Here the share of Cd replaced by Mg is varied until the band gap of In2Cd3SiO8 (Cm) comes to 1.3 eV, allowing 0.1 eV either way. Each run is a PBE calculation in GPAW with local orbitals. Only the following settings can be run: 0, 33.3, 66.7 and 100 %.

I started at 33.3 %, which gives 1.0 eV. This is too low. One run does not show which direction to move in, so the second run is at 0 %, giving 0.4 eV. Since the value moved away from the target, the next run is at 100 %, in the opposite direction. It gives 2.2 eV. The target lies between the results at 33.3 % and 100 %, so the next run is at 66.7 %, between the two. It gives 1.3 eV. That falls within the tolerance around the target, which ends the search.